## Finding the pressure that gives KLiTa2O6 (R32) a specified band gap

At which pressure does the band gap of KLiTa2O6 (R32) come to 4.42 eV, within 0.01 eV? Calculations with HSE06@PBE, carried out in GPAW 26.7.0, are used to answer this. All calculations use crystal structures that had previously been relaxed with PBEsol. The settings for which runs can be made are limited to 0, 1.5, 3 and 4.5 GPa. Values between or beyond these cannot be calculated.

The first run, at 0 GPa, gives 4.38 eV.

The first run, at the extreme setting, gave a value that was too low, which leaves only one direction open. The run at 1.5 GPa comes next and yields 4.42 eV. The target is thus met within the tolerance, and the search concludes after two runs.